Problem: at which biaxial strain in the (001) plane does the density of states near the Fermi level of SrScIr4 (F-43m) reach 0.799 states/eV per atom, to within 0.002 states/eV per atom? We answer this with PBEsol calculations in VASP. Keep in mind that calculations are available only at 0, +1.5, +3 and +4.5 %, so the answer has to be one of these settings.

At 0 %, the first calculation yields 0.893 states/eV per atom.

Result of the first run, at an extreme setting: too high. Settings on one side are therefore excluded, and +3 % is run next. It gives 0.803 states/eV per atom.

The last step went the right way but not far enough, so we go further, to +4.5 %. This gives 0.791 states/eV per atom.

Between +3 % and +4.5 % there is no further setting to try, and neither of them is within the tolerance of the target, which lies between their results. The best we can report is +3 %, giving 0.803 states/eV per atom. If we draw a straight line between the two results, it crosses 0.799 states/eV per atom near +3.5 %.

All runs discussed so far are collected below in the order in which they were made.

```
strain (%),DOS within 0.2 eV of the Fermi level (states/eV per atom)
0,0.893
3,0.803
4.5,0.791
```